The aim was to identify, among 15 crystals that contain gallium, a crystal whose volume per atom is 22.917 Å³ to within 0.800 Å³, with each candidate calculated in turn by PET-OMat-S in UPET. The table below gives the known mean atomic mass for all candidates.

| candidate | structure | mean atomic mass (u) |
|---|---|---|
| AlGa2N3 | Imm2 | 34.74 |
| Ga4As3P | I-42m | 66.83 |
| ZrTaNbGa9 | Cm | 82.72 |
| Y2AlGaP4 | Cm | 49.80 |
| Al3GaH12 | R-3m | 10.17 |
| Al2GaIn2Sb5 | C2 | 96.21 |
| Ga4Sb2PN | R3m | 70.92 |
| YGaAu | P6_3/mmc | 118.53 |
| Ga3InAs4 | P3m1 | 77.96 |
| Ga2In4As3P3 | Cm | 76.37 |
| GaCuSeS | P3m1 | 61.08 |
| AlGaBi2 | P-4m2 | 128.67 |
| Y2AlGaN4 | Cm | 41.32 |
| AlGa2AuP4 | Pm | 60.91 |
| LiGa2CuS4 | Ama2 | 42.27 |

The choice among the candidates is guided by earlier results for crystals that contain gallium, in which a higher mean atomic mass mostly came with a larger volume per atom. The first candidate is AlGaBi2, with a calculated volume per atom of 33.776 Å³. As the result is too high, Ga2In4As3P3 was taken next because of its lower mean atomic mass, 76.37 u, and it gives 25.990 Å³. On a linear estimate, the target should be met at a mean atomic mass near 55.73 u. AlGa2AuP4, with a mean atomic mass of 60.91 u, is the nearest of the remaining crystals and gives 21.102 Å³. On a linear estimate from the two most recent results, the target corresponds to a mean atomic mass near 66.65 u. The closest remaining candidate is Ga4As3P, at 66.83 u. Its result is 23.044 Å³. Ga4As3P reaches 23.044 Å³ and thus meets the target, after a total of four runs.